## Looking through crystals of three elements for the right bulk modulus

Using tblite with GFN1-xTB, I went through 11 crystals of three elements one at a time to find one with a bulk modulus of 97.5 GPa, within 7.0 GPa. Earlier calculations give the mean nearest-neighbour distance of every candidate, listed below.

```
candidate	mean nearest-neighbour distance (Å)
Ga3InAs4 (P-4m2)	2.49
Ga5BAs6 (P3m1)	2.38
Si9Sn2C (P3)	2.25
Si5CN8 (I-4)	1.67
Si4SnC5 (R3m)	1.93
Si5GeN8 (R-3m)	1.85
GaAlAs2 (I-42d)	2.44
TiIn3N4 (Pm-3m)	2.29
Al5As4P (Cm)	2.39
SiGe2Sn (P-4m2)	2.50
B3AsN2 (Cm)	1.56
```

Past results on crystals of three elements point one way. A larger mean nearest-neighbour distance usually comes with a lower bulk modulus, and that helps decide what to try.

The first run is for Al5As4P: 68.0 GPa. The result is below the target, so the next candidate should have a smaller mean nearest-neighbour distance. Si9Sn2C has 2.25 Å and comes out at 99.3 GPa. That matches the target of 97.5 GPa, and the search is done after two runs.